**Finding the biaxial strain in the (100) plane that gives CdHg4Te5 (I-4m2) a chosen in-plane stress**

For CdHg4Te5 (I-4m2), we search for the biaxial strain in the (100) plane that gives an in-plane stress of −0.5 GPa within 0.1 GPa. The calculations use PBE in SIESTA 5.4.2. Calculations are possible at -1.5, -0.75, +0.75 and +1.5 % and at no intermediate or further settings.

Our first run uses −1.5 % and returns −1.0 GPa. The current result is too low. It is known that more stretching needs more tensile stress. The search accordingly steps to −0.75 %, where the value becomes −0.5 GPa. The result of −0.5 GPa at −0.75 % satisfies the target, and we end the search after two runs.